## Adjustment of the density of FeNi3 (Cu3Au type) by variation of the share of Ni replaced by Pt

The question is at which share of Ni replaced by Pt the density of FeNi3 (Cu3Au type) reaches 18.92 g/cm³, within 0.50 g/cm³. It is answered by EAM calculations in LAMMPS. No settings other than 0, 33.3, 66.7, 83.3 and 100 % are accessible for the runs.

A first run at 66.7 % gives 16.47 g/cm³. This is too low, and with one run it is not yet known which way to go. A second run is made at 83.3 %, giving 17.81 g/cm³.

The last two runs are joined by a straight line, which meets the target at about 97 %. The nearest setting, 100 %, gives 19.12 g/cm³. The result lies close enough to the target, and no further runs are needed. In total, three runs were made.

All runs described above are listed in the table below, in the order in which they were carried out.

```
share replaced (%)  density (g/cm³)
66.7                          16.47
83.3                          17.81
100                           19.12
```